We searched for the share of I replaced by F that brings the volume per atom of RbI (rock salt) to 40.064 Å³ within 1.000 Å³, using PBEsol in Quantum ESPRESSO 7.5. Runs are available only at 0, 25, 50, 75 and 100 %.

Starting at 75 %, we obtain 32.512 Å³. This falls short of the target, but a single run cannot show the direction. At 25 %, the second run yields 44.540 Å³.

A straight line through the last two runs reaches the target near 44 %. The nearest available setting, 50 %, gives 39.460 Å³. That is within tolerance, so no further run is needed. The search took three runs.

The full sequence of runs is given below.

```
share replaced (%),volume per atom (Å³)
75,32.512
25,44.540
50,39.460
```